The defect formation energy across hafnium vacancies: finding a match to a target

Which of 12 hafnium vacancies has a defect formation energy of 3.407 eV, to within 0.300 eV? We calculate the defect formation energy with PBE in VASP 6.6.1, one candidate at a time. We already have the maximum shift of a host atom for each candidate from previous calculations:

```
candidate,crystal structure,defect,max. shift of a host atom (Å)
ZrHf4N5,R-3m,"Hf vacancy (site 1 of 2), cell of 29 atoms",0.09
HfTiN,Pmn2_1,"Hf vacancy, cell of 23 atoms",0.13
ZrHfC2,P4/mmm,"Hf vacancy, cell of 31 atoms",0.12
KLiHfN2,P-4m2,"Hf vacancy, cell of 29 atoms",0.85
Hf3Ti2NbN6,Amm2,"Hf vacancy (site 3 of 3), cell of 23 atoms",0.12
HfNbAlC,P-3m1,"Hf vacancy, cell of 31 atoms",0.09
HfTiCN,R3m,"Hf vacancy, cell of 27 atoms",0.11
Hf3N2,R-3m,"Hf vacancy (3-fold site), cell of 34 atoms",0.08
Hf2TiVO8,Pm,"Hf vacancy (site 2 of 2), cell of 23 atoms",0.98
Hf5Si3,P6_3/mcm,"Hf vacancy (15-fold site), cell of 31 atoms",0.09
Hf3TaSi8,C222,"Hf vacancy (next to 2 Hf, 10 Si and 2 Ta), cell of 23 atoms",0.23
Hf3TiC3N,R3m,"Hf vacancy (site 1 of 3), cell of 31 atoms",0.08
```

We choose with a rule drawn from earlier results for hafnium vacancies: a larger maximum shift of a host atom mostly means a higher defect formation energy.

1. The first candidate is the Hf vacancy in Hf2TiVO8, with a defect formation energy of 12.606 eV.
2. That is too high, so next we take a crystal with a smaller maximum shift of a host atom: the Hf vacancy in HfTiN, whose maximum shift of a host atom is 0.13 Å. It gives 3.452 eV.

Since the result lies within the tolerance, this is the crystal sought and no further candidates need checking.